At which pressure does the c-axis Drude plasma energy of Ti (hcp) reach 4.170 eV, within 0.020 eV? Calculations with PBEsol in VASP 6.6.1 are used to answer this question. Calculations are available only at the following settings: 0, 4, 8, 12 and 16 GPa.

The search begins at 0 GPa, where the result is 4.035 eV. Since the first run already used an extreme setting and its result came out too low, there was no choice about the direction of the next step. That step was 8 GPa, with a result of 4.272 eV. On a linear estimate from the last two runs, the target lies near 4.6 GPa. The nearest setting on offer is 4 GPa, with a result of 4.163 eV. This meets the target within the tolerance, and three runs were needed in all.